At which biaxial strain in the (0001) plane does the mean nearest-neighbour distance of NaNdS2 (R-3m) come to 2.875 Å, within 0.001 Å? This is determined with PBE in the unnamed code. Calculations are available for -1, -0.5, 0, +0.5 and +1 % only.

Starting at +1 %, a value of 2.878 Å is obtained.
So far the value is too high. 0 % is tried next, since stretching a crystal usually moves its atoms apart. It gives 2.867 Å.
The target is estimated at about +0.73 % by a straight line through the last two points. A run at +0.5 %, the nearest available setting, gives 2.873 Å.
No available setting gives a value within the tolerance. The target of 2.875 Å lies between the results for +0.5 % and +1 %, which are neighbours. Of these, +0.5 % is closer, at 2.873 Å, and a linear estimate places the target at about +0.70 %.